### Screening of elemental crystals for a target value of Young's modulus

The aim is to identify which of 13 elemental crystals has a Young's modulus of 26 GPa, within 5 GPa. The Young's modulus is calculated for one candidate at a time with optB88-vdW in SIESTA 5.4.2. Earlier calculations provide the mean nearest-neighbour distance for every candidate, as shown below.

| candidate | structure | mean nearest-neighbour distance (Å) |
|---|---|---|
| Au | hcp | 2.937 |
| Li | fcc | 3.033 |
| La | fcc | 3.702 |
| Al | fcc | 2.880 |
| Cu | hcp | 2.544 |
| Te | P3_121 | 2.990 |
| Pm | fcc | 3.603 |
| Na | bcc | 3.591 |
| Pt | fcc | 2.815 |
| Li | bcc | 2.950 |
| Ag | hcp | 2.930 |
| Cd | R-3m | 3.063 |
| C | diamond | 1.561 |

Among elemental crystals, a larger mean nearest-neighbour distance has mostly been found together with a lower Young's modulus in earlier results, and the search is guided accordingly.

1. A first calculation for Te gave a Young's modulus of 63 GPa.
2. Since the value was above the target, Cd was tried next, with a larger mean nearest-neighbour distance of 3.063 Å. The result was 25 GPa.

The search concludes with Cd, for which 25 GPa is obtained, within tolerance of the target.